The question here is at which share of Sb replaced by As the lattice parameter c of GaAlSb2 (Cm) reaches 7.532 Å, within 0.030 Å. I answer it with calculations using SevenNet-0+D3(BJ) in SevenNet 0.13.0. The calculations can be set up at 0, 25, 50, 75 and 100 %, and at no other settings.

The run at 100 % comes out at 6.947 Å. The starting point was the extreme setting, and the value it produced was too low. Because no setting lies further out, the remaining candidates are all on one side. Running 50 % gives 7.283 Å. Closer, but not there yet. I continue to 25 % and get 7.395 Å. Still short of the target in the same direction. The run at 0 % gives 7.531 Å. That is close enough to the target of 7.532 Å, and the search stops after four runs.